Task: among 10 crystals of space group P3m1, find one with a minimum direct gap of 5.0 eV to within 0.1 eV. Candidates are calculated one after another with PBE in GPAW.

From earlier calculations we already know the formation energy for every candidate. Here they are:

| candidate | formation energy (eV/atom) |
|---|---|
| HfSi7C8 | −0.159 |
| GeSn3O8 | −1.257 |
| ScAlGaN3 | −0.971 |
| ScAl2BN4 | −1.000 |
| Ga2BP3 | −0.173 |
| Mg6Te2SeS3 | −1.173 |
| Si3CO8 | −2.084 |
| Na3Li3P2 | −0.457 |
| ZnHgSeS | −0.444 |
| Mg3Se2S | −1.308 |

For crystals of space group P3m1, past results show formation energy and minimum direct gap mostly moving in opposite directions: a higher formation energy, a smaller minimum direct gap. That steers the search.

1. First candidate: Mg3Se2S, with a minimum direct gap of 2.6 eV.
2. That falls short. Trying a lower formation energy with Si3CO8 (−2.084 eV/atom) gives 5.0 eV.

This one fits 5.0 eV within the tolerance, so the search ends here after two runs.